The question is which of 8 crystals that contain fluorine reaches a minimum direct gap of 4.21 eV, to within 0.20 eV. Each candidate is calculated in turn using r2SCAN+rVV10 in VASP 6.6.1. Before these calculations, the structures were relaxed with a different method, PBE+D3(BJ). Each candidate's mean atomic mass is known in advance and is given in the following table.

| candidate | mean atomic mass (u) |
|---|---|
| PbF4 (I4/mmm) | 56.64 |
| GaAuF4 (Cmmm) | 57.11 |
| GeF4 (I4/mmm) | 29.72 |
| MgF2 (R-3m) | 20.77 |
| SnF4 (I4/mmm) | 38.94 |
| AlCuF4 (Cmmm) | 27.75 |
| SnF4 (P2/c) | 38.94 |
| GaH4NF4 (I4/mcm) | 16.38 |

Among crystals that contain fluorine, a higher mean atomic mass has mostly come with a smaller minimum direct gap in earlier results. The search used this to decide which candidate to try.

GeF4 is calculated first, with a result of 4.87 eV. Since the value is too high, the next candidate is SnF4 (I4/mmm), with a higher mean atomic mass of 38.94 u. Its result is 4.11 eV. The search stopped here, since this crystal gives the required value within the tolerance.